Band gap of MoTe2 (P6_3/mmc) as a function of uniaxial strain along z

The uniaxial strain along z at which the band gap of MoTe2 (P6_3/mmc) reaches 0.38 eV, within 0.02 eV, is sought by calculations with PBE+D3(BJ) in the unnamed code. Only the settings -3, -2.4, -1.2, -0.6 and 0 % are available for runs.

The initial calculation is performed at 0 % and yields 0.60 eV. The first run was made at one end of the available settings, and its value was too high. Only settings on one side remain, so -0.6 % was run next. It gave 0.56 eV. A linear estimate from the last two runs places the target at about -3.30 %. The run is made at -3 %, the nearest available setting, and gives 0.29 eV. A straight-line estimate through the last two points gives about -2.20 %. The nearest available setting is -2.4 %, and it yields 0.37 eV. The tolerance is met, and the search is concluded after four runs.